## Finding the pressure that gives ZrTi2VSi4 (Pmmm) a chosen density

At which pressure does the density of ZrTi2VSi4 (Pmmm) reach 5.285 g/cm³, within 0.030 g/cm³? Calculations with PBEsol in GPAW 26.7.0 answer this. Calculations are available only at 0, 5, 10 and 20 GPa.

The first result, at 0 GPa, is 4.970 g/cm³. 10 GPa comes next and gives 5.285 g/cm³. It was chosen because the value so far is too low and pressure raises the density. This is within the tolerance, so the search ends after two runs.